The question: which of 11 crystals of space group C2 has a band gap of 1.81 eV, within 0.20 eV? The band gap is calculated with r2SCAN+rVV10 in the unnamed plane-wave code, one candidate at a time. The candidates and their known mean atomic mass:

\begin{tabular}{lr}
\hline
candidate & mean atomic mass (u) \\
\hline
Cd2Ge2AsP3 & 67.2 \\
Li4VCO6 & 15.6 \\
VCrP2Se8 & 66.4 \\
AgBP2S6 & 37.3 \\
ZrWO5 & 50.7 \\
AuPdSn6Bi2 & 143.4 \\
Ga2Cu2Se3S & 66.9 \\
ZrPdSi2Ge2 & 66.5 \\
ZrRuSi2Ge2 & 65.6 \\
Li4HfCO6 & 26.2 \\
Li2TaNbO6 & 38.4 \\
\hline
\end{tabular}

Earlier results for crystals of space group C2 show a trend. Those with a higher mean atomic mass mostly have a smaller band gap. We use this to guide the choice.

The first candidate is Cd2Ge2AsP3. Its band gap comes out as 1.00 eV. The last result is too low. So the next candidate has a lower mean atomic mass: ZrWO5, at 50.7 u. It gives 1.89 eV. The target was 1.81 eV. This crystal meets it, so the search stops here.